The question to be answered is which of 10 crystals of space group R3m has a minimum direct gap of 4.072 eV, within 0.200 eV. The minimum direct gap is calculated for one candidate at a time with HSE06 in PySCF 2.15.1. The crystal structures had been relaxed with r2SCAN before these calculations were made. Values of mean atomic mass, already available for all candidates, are listed here.

| candidate | mean atomic mass (u) |
|---|---|
| RbClO3 | 33.78 |
| CsClO3 | 43.27 |
| In2AsP | 83.88 |
| KClO3 | 24.51 |
| InAlSb2 | 96.33 |
| InCdAsS | 83.55 |
| Al2SbP | 51.67 |
| BaTiO3 | 46.64 |
| LiBrO3 | 26.97 |
| CdPbTeSe | 131.55 |

The selection is guided by earlier results for crystals of space group R3m, in which a higher mean atomic mass mostly accompanies a smaller minimum direct gap. The first candidate chosen is RbClO3. Its minimum direct gap is calculated as 6.851 eV. Since the result exceeds the target, the next candidate should have a higher mean atomic mass. InCdAsS is chosen (83.55 u), and 0.657 eV is obtained. The linear estimate from the last two results is a mean atomic mass of about 56.11 u. Since Al2SbP, at 51.67 u, is the closest candidate remaining, it is calculated next, giving 1.050 eV. A value below the target calls for a crystal with a lower mean atomic mass. The choice falls on CsClO3 (43.27 u), which yields 7.002 eV. Drawing a straight line through the two most recent results places the target near a mean atomic mass of 47.41 u. The candidate closest to this is BaTiO3 (46.64 u), which yields 4.041 eV. This crystal is therefore the one sought, and the search is ended.